The task: find, among 10 crystals of space group P3m1 that contain germanium, one with a density of 5.1 g/cm³, to within 0.1 g/cm³. Each candidate is calculated separately with r2SCAN+D3(BJ) in VASP.

Each candidate has a known mean atomic mass, as follows:

```json
[
  {"candidate": "GeSnSeS3", "mean atomic mass (u)": 61},
  {"candidate": "GePb2C", "mean atomic mass (u)": 125},
  {"candidate": "Ge11C", "mean atomic mass (u)": 68},
  {"candidate": "SiGe3", "mean atomic mass (u)": 61},
  {"candidate": "SiGe11", "mean atomic mass (u)": 69},
  {"candidate": "VGe2Sb", "mean atomic mass (u)": 79},
  {"candidate": "RbKGeF6", "mean atomic mass (u)": 35},
  {"candidate": "GeTeSe", "mean atomic mass (u)": 93},
  {"candidate": "MgGeN2", "mean atomic mass (u)": 31},
  {"candidate": "Si4GeSn3", "mean atomic mass (u)": 68}
]
```

We use a trend from earlier results. In crystals of space group P3m1 that contain germanium, the density is mostly higher when the mean atomic mass is higher. The search begins with SiGe3, which gives 4.7 g/cm³. The result is below the target. Next: a crystal with a higher mean atomic mass, namely SiGe11 (69 u). Result: 5.1 g/cm³. The result is within the tolerance of the target. We have found the crystal.